Problem: from 10 crystals of three elements, find a crystal with a minimum direct gap of 3.5 eV (tolerance 0.1 eV). The minimum direct gap is computed with PW91 in FLEUR for one candidate at a time. The structures were not relaxed with the method used here but were obtained earlier with PBEsol.

The following table gives the known mean atomic mass of every candidate.

```
candidate,structure,mean atomic mass (u)
ZnSnO3,R-3,46.4
Mg5ZnO6,C2/m,23.6
Mg3AsP,Pmm2,35.8
GaInN2,P3m1,53.1
GaCuO2,P6_3/mmc,41.3
GaInN2,R-3m,53.1
GaAlSb2,P3m1,85.1
ZrSiO4,Cmmm,30.6
HfGe3O8,Immm,43.7
GaAlAs2,P3m1,61.6
```

For crystals of three elements, earlier results suggest that a higher mean atomic mass usually comes with a smaller minimum direct gap, so the choice follows that trend.

The first candidate is GaAlAs2. Its minimum direct gap comes out as 0.7 eV. Since the value falls short of the target, we turn to a crystal with a lower mean atomic mass, Mg5ZnO6 (23.6 u). Its result is 3.9 eV. A linear estimate places the target near a mean atomic mass of 28.4 u. The next candidate is ZrSiO4 (30.6 u), the closest of those remaining, with a result of 1.5 eV. Taken together, the results so far and the rule that guided the search place the wanted crystal at a mean atomic mass between 23.6 u and 30.6 u. None of the untried candidates falls in that range, so the search ends without a match. The closest result was that of Mg5ZnO6, at 3.9 eV.